The aim here is to find the biaxial strain in the (0001) plane at which MnZnSeS (P3m1) attains a density of 4.233 g/cm³, to within 0.008 g/cm³. The density is computed with MACE-MPA-0 in MACE. It should be kept in mind that the calculations were restricted to -1.6, -0.8, 0, +0.8 and +1.6 %.

Starting at +0.8 %, the result is 4.115 g/cm³. The current value is too low, and the physics offers a clear guide here: stretching a crystal usually lowers its density. Following this, the search turns to -0.8 %, where the value is 4.195 g/cm³. Fitting a straight line to the last two results gives an estimate of about -1.56 %. The nearest available choice is -1.6 %, where the calculation returns 4.237 g/cm³. That result is close enough to the target, so no further runs are needed. In total the search took three runs.